The target was a formation energy of −1.34 eV/atom, within 0.05 eV/atom, among 13 crystals that contain tantalum. Each candidate was calculated separately with r2SCAN in GPAW. Earlier calculations had already given the mean nearest-neighbour distance of every candidate. These values were as follows.

```
candidate   structure  mean nearest-neighbour distance (Å)
HfTaWC3          I4mm                               2.2195
HfTa2Ge6         C222                               2.6767
Ta6PtRh        P4/mmm                               2.7697
Ti2TaNbCu4     P4/mmm                               2.6606
Ta2C        CdI2 type                               2.1907
Ti2TaNbSi4       Pmmm                               2.5779
TaNbP2          P-6m2                               2.5389
TaNbV2O10          Pm                               1.7689
Ta2NbN3           P-6                               2.0781
Ta3Nb3AsP5         Cm                               2.5398
Ta4WN5          P-6m2                               2.2107
ZrTaSi2        P4/mmm                               2.6185
TaP           WC type                               2.5355
```

For crystals that contain tantalum, earlier results showed that the formation energy was mostly higher where the mean nearest-neighbour distance was larger. The search made use of this. The search started with ZrTaSi2, for which the result was −0.39 eV/atom. Since the value was above the target, the search moved to a smaller mean nearest-neighbour distance with Ta4WN5, at 2.2107 Å, which gave −1.08 eV/atom. A straight line through the last two results put the target at a mean nearest-neighbour distance of about 2.0570 Å. Of the remaining candidates, Ta2NbN3 (2.0781 Å) came nearest and gave −1.36 eV/atom. The result matched the target of −1.34 eV/atom within the tolerance, so this crystal was the one sought.